Which of 10 crystals that contain oxygen has a Debye temperature of 498.9 K, within 7.0 K? The Debye temperature is calculated with MACE-MPA-0 in MACE, one candidate at a time. For all candidates the mean atomic mass is known in advance, as listed here.

\begin{tabular}{lr}
\hline
candidate & mean atomic mass (u) \\
\hline
YTiSO2 (P4/mmm) & 40 \\
Ba2LaRuO6 (R-3) & 61 \\
FeNi2TeO6 (R3) & 40 \\
Mg4ZnO5 (Immm) & 24 \\
SrCdO2 (P4/mmm) & 58 \\
Be2AlGa3O8 (Pm) & 27 \\
MgZn3O4 (Pm-3m) & 36 \\
Ba2SrZr3O9 (Pmm2) & 52 \\
TiCO4 (F-43m) & 21 \\
NaLiCo2O4 (P2/m) & 26 \\
\hline
\end{tabular}

Earlier results for crystals that contain oxygen show that those with a higher mean atomic mass mostly have a lower Debye temperature. This guides the choice of candidates.

For the first candidate, Mg4ZnO5, the Debye temperature is found to be 758.8 K. Since the result is too high, Ba2SrZr3O9 is chosen next for its higher mean atomic mass of 52 u. The result is 498.0 K. The crystal therefore meets the requirement, and the search stops after two runs.